Using VASP 6.6.1 and PBE, we search for the strain along [100] under uniaxial stress at which Ga4Sb2AsP (P1) reaches a volume per atom of 25.95 Å³ within 0.02 Å³. Calculations are available only at the following settings: 0, +0.75, +1.5 and +2.25 %.

To start, we try +2.25 %, which gives 26.29 Å³. Physics tells us that stretching a crystal usually gives it more volume. With the current value too high, the search moves to +1.5 %, which gives 26.18 Å³.

Drawing a straight line through the last two points gives an estimate of about −0.07 %. We run the nearest setting, 0 %, and get 25.96 Å³. This is within the tolerance, so the search ends.

All of the runs discussed in the steps above are summarised in the table that follows, in the order they were made.

```
strain (%)  volume per atom (Å³)
2.25                       26.29
1.5                        26.18
0                          25.96
```